## The shear modulus across crystals of space group P3m1 and how to hit a target

To find which of 15 crystals of space group P3m1 has a shear modulus of 81.56 GPa within 5.00 GPa, we run PET-OMat-S calculations in UPET, one candidate at a time. Each candidate's mean nearest-neighbour distance has been calculated before, and the values are gathered here.

```
candidate    mean nearest-neighbour distance (Å)
MgCd2Te3                                    2.84
Ga2InN3                                     2.01
Al4In2As3P3                                 2.47
Be2HgTe2S                                   2.36
Si4GeSn                                     2.41
CoPdPt                                      2.62
Mg2Hg4Te3S3                                 2.65
ZnCd2SeS2                                   2.51
AlGaInSb3                                   2.74
NbW3CN3                                     2.19
Zn4Be4SeS7                                  2.20
Mg4ZnHgAs4                                  2.70
Al4SbAs3                                    2.51
ZrNb3C2N2                                   2.24
ZrSi7C8                                     1.91
```

The choice is guided by earlier results for crystals of space group P3m1: those whose mean nearest-neighbour distance is larger mostly have a shear modulus that is lower.

The search opens with Zn4Be4SeS7, and its shear modulus is 40.12 GPa. With the result below the target, we try Ga2InN3, whose mean nearest-neighbour distance of 2.01 Å is smaller. Its result is 83.32 GPa. That settles it: this is the crystal the search set out to find.